Calculations with WC in SIESTA 5.4.2 were run on one candidate at a time to find which of 12 crystals of four elements had a formation energy of -3.6871 eV/atom, within 0.1000 eV/atom. Earlier calculations had already given mean nearest-neighbour distance for every candidate. These values are listed below.

```
candidate           mean nearest-neighbour distance (Å)
MgHgSi2S6 (R3)                                    2.349
Rb2NaSbI6 (P4/mmm)                                3.136
InNi2AuSb (P3m1)                                  2.591
In3SbAsP (Imm2)                                   2.656
BaZr2PbO6 (Amm2)                                  2.178
ZnCdSn2O6 (R3)                                    2.079
MgZnCdTe3 (P3m1)                                  2.734
SrCaPt3O8 (R3m)                                   2.078
SrCaNb2O6 (P4/mmm)                                2.163
Zr2HfTiO8 (P-42m)                                 1.995
AlGaCu2S4 (I-4)                                   2.287
Ba2LaTaO6 (C2/m)                                  2.175
```

In earlier results for crystals of four elements, a higher formation energy was mostly found where the mean nearest-neighbour distance was larger. This trend guided the search.

Starting with SrCaNb2O6, the result was -3.0800 eV/atom. The value was too high. The search moved to a smaller mean nearest-neighbour distance with Zr2HfTiO8 (1.995 Å), which gave -3.6216 eV/atom. With a result within the tolerance around the target of -3.6871 eV/atom, this crystal was taken as the match after two runs.